The task is to pick, from 12 crystals of space group R3m, a crystal whose density is 5.77 g/cm³, give or take 0.10 g/cm³. Each candidate is calculated in turn with PBEsol+D3(BJ), using GPAW 26.7.0.

For each candidate, the mean atomic mass is already available. The table below lists it.

| candidate | mean atomic mass (u) |
|---|---|
| ZnGeN2 | 41.5 |
| MgZnO2 | 30.4 |
| ZnSiN2 | 30.4 |
| Mg2PI | 51.6 |
| In2SbAs | 106.6 |
| ZnSnAs2 | 83.5 |
| GaInS2 | 62.2 |
| GaAlP2 | 39.7 |
| Zn2SeS | 60.4 |
| CdHgS2 | 94.3 |
| GaAlSb2 | 85.1 |
| ZnSnN2 | 53.0 |

When we choose among the candidates, a pattern from earlier results helps. In crystals of space group R3m, those with a higher mean atomic mass mostly also have a higher density.

1. To begin, we calculate In2SbAs and obtain a density of 5.88 g/cm³.
2. Since the value exceeds the target, the next candidate should have a lower mean atomic mass. The calculation for CdHgS2, whose mean atomic mass is 94.3 u, gives 6.41 g/cm³.
3. The result for CdHgS2 does not follow the rule of thumb and moves away from the target. So we should not rely on the mean atomic mass alone. The search continues. To bring the value down, a crystal with a lower mean atomic mass is needed. ZnSnAs2, with a mean atomic mass of 83.5 u, gives 5.75 g/cm³.

This matches the target of 5.77 g/cm³, so this crystal is the one we were looking for. The search took three runs.